Among 11 crystals that contain tellurium, the aim was a minimum direct gap of 1.310 eV to within 0.100 eV. Each candidate was calculated in turn with TASK in GPAW. Structural relaxation had been done separately, with HSE06. For guidance, the mean atomic mass was already available for every candidate, as listed.

| candidate | mean atomic mass (u) |
|---|---|
| SnPb5Te6 (C2/m) | 160.0 |
| GaCuTe2 (I-42d) | 97.1 |
| AlAuTe2 (I-42d) | 119.8 |
| Ca5TeSe4 (I4/m) | 64.4 |
| Ba5TeSe4 (I4/m) | 113.0 |
| ZnTe (P6_422) | 96.5 |
| Mg5TeSe4 (I4/m) | 56.5 |
| CdTe (wurtzite) | 120.0 |
| PbTe (rock salt) | 167.4 |
| ZnTe (wurtzite) | 96.5 |
| ZnTe (P6_3mc) | 96.5 |

The choice was guided by earlier results for crystals that contain tellurium: a higher mean atomic mass mostly went with a smaller minimum direct gap. The search began with Mg5TeSe4, at 3.852 eV. Since the result was too high, we chose SnPb5Te6, with a higher mean atomic mass of 160.0 u. It gave 1.278 eV. It met the target of 1.310 eV, so no further crystals were examined.